# Finding the biaxial strain in the (001) plane at which ZnCdSeS (Pmm2) has the desired density

The aim is to find the biaxial strain in the (001) plane at which the density of ZnCdSeS (Pmm2) comes to 5.040 g/cm³, within 0.007 g/cm³. Calculations with PBE+D4 in CP2K 2026.2 are used for this. Runs can be carried out at the following settings only: -3, -2, -1 and 0 %.

At 0 %, the first calculation yields 5.026 g/cm³.

As stretching a crystal usually lowers its density, and the present result is too low, the setting -1 % lies on the appropriate side. Its run gives 5.061 g/cm³. No setting meets the tolerance. The target of 5.040 g/cm³ lies between the results for -1 % and 0 %, which are neighbouring settings, but neither result is close enough. The closer of the two is 0 %, with 5.026 g/cm³. A straight line between the two results reaches the target at about -0.4 %.